**The mean nearest-neighbour distance of AlCu (R-3m) as a function of thickness of a film with (11-20) faces: locating the target**

We want the thickness of a film with (11-20) faces at which the mean nearest-neighbour distance of AlCu (R-3m) comes to 2.574 Å, give or take 0.001 Å, and we are finding it with EAM in LAMMPS. Runs are only possible at 5.5, 6.9, 8.2 and 9.6 Å.

First up is the run at 8.2 Å, which gives 2.570 Å. That is too low, and one run doesn't tell us which way to go, so we tried 6.9 Å next. It gives 2.569 Å. The value moved away from the target, so the next run is on the other side, at 9.6 Å, giving 2.574 Å. That result falls inside the tolerance, which completes the search.

Here are all the runs so far, in the order they were made.

```
thickness (Å),mean nearest-neighbour distance (Å)
8.2,2.570
6.9,2.569
9.6,2.574
```